This section looks for the biaxial strain in the (001) plane at which LaS (rock salt) has a mean nearest-neighbour distance of 2.9173 Å. A deviation of 0.0040 Å is allowed. The calculations use PET-OMat-S in UPET. Runs are possible only at the following settings: -2.4, -1.6, -0.8 and 0 %.

At 0 %, the first run gives 2.9393 Å.
So far the result is too high. Since stretching a crystal usually moves its atoms apart, the next setting should be -1.6 %. The run with -1.6 % gives 2.8923 Å.
A linear estimate from the last two runs puts the target near -0.75 %. The closest setting I can use is -0.8 %. The result there is 2.9158 Å.
The target of 2.9173 Å is met within the tolerance. The search took three runs.